**Tuning the lattice thermal conductivity at 300 K of RuAs2 (Pnnm) by pressure**

The aim is to determine at which pressure the lattice thermal conductivity at 300 K of RuAs2 (Pnnm) reaches 38.5 W/(m K), within 0.5 W/(m K). This is addressed with calculations at the PET-OMat-S+D3(BJ) level in UPET 0.3.1. Calculations are available only at 0, 2, 4 and 6 GPa.

A first calculation at 0 GPa yields 34.8 W/(m K).

A value that is too low at the very edge of the range leaves only one direction open. Accordingly, 4 GPa is tried next, with a result of 39.8 W/(m K).

As the target falls between the values obtained at 0 GPa and 4 GPa, an intermediate run is made at 2 GPa. The result is 37.4 W/(m K).

No available setting meets the target. The results for the adjacent settings 2 GPa and 4 GPa bracket 38.5 W/(m K), yet both fall outside the tolerance. The nearest result is that of 2 GPa, namely 37.4 W/(m K), and a straight line between the two results reaches the target at roughly 2.9 GPa.

All runs are listed in the following table in the order of their execution.

| pressure (GPa) | lattice thermal conductivity at 300 K (W/(m K)) |
|---|---|
| 0 | 34.8 |
| 4 | 39.8 |
| 2 | 37.4 |